### Search among point defects in crystals that contain lanthanum for a specified defect formation energy

We sought, among 10 point defects in crystals that contain lanthanum, a crystal with a defect formation energy of 1.222 eV, within 0.300 eV. The defect formation energy was calculated for one candidate at a time with LDA in VASP 6.6.1. For reference, the values of maximum shift of a host atom obtained in earlier calculations are summarised below for all candidates.

| candidate | crystal structure | defect | max. shift of a host atom (Å) |
|---|---|---|---|
| LaB4C2 | P4/mmm | B-on-C antisite, cell of 28 atoms | 0.10 |
| LaYO3 | P2_1/m | La vacancy, cell of 29 atoms | 0.73 |
| La2Pd3Pt3 | P-4m2 | Pt vacancy (next to 4 La, 4 Pd and 4 Pt), cell of 31 atoms | 0.08 |
| LaGa3Pd | I-4m2 | Ga vacancy (5-fold site), cell of 24 atoms | 0.65 |
| LaYTa2O8 | C2 | O vacancy (site 4 of 4), cell of 23 atoms | 0.28 |
| KLaTi2O6 | P4/mmm | O vacancy (site 2 of 3), cell of 39 atoms | 0.23 |
| LaTaO4 | Cmc2_1 | La interstitial, cell of 25 atoms | 0.59 |
| La2NiSi3 | P-6m2 | H interstitial, cell of 25 atoms | 0.09 |
| LaSe | rock salt | La vacancy, cell of 31 atoms | 0.04 |
| LiLa4CuO8 | Cmmm | O vacancy (next to 1 Cu and 1 Li), cell of 27 atoms | 0.19 |

Earlier results for point defects in crystals that contain lanthanum show that those with a larger maximum shift of a host atom mostly have a higher defect formation energy, and this trend was used to guide the choice of candidates.

1. We began with the La vacancy in LaYO3, obtaining a defect formation energy of 12.887 eV.
2. The value lies above the target. The next candidate, the Pt vacancy in La2Pd3Pt3, has a smaller maximum shift of a host atom of 0.08 Å and yields 1.211 eV.

This crystal meets the requirement, and no further candidates were examined.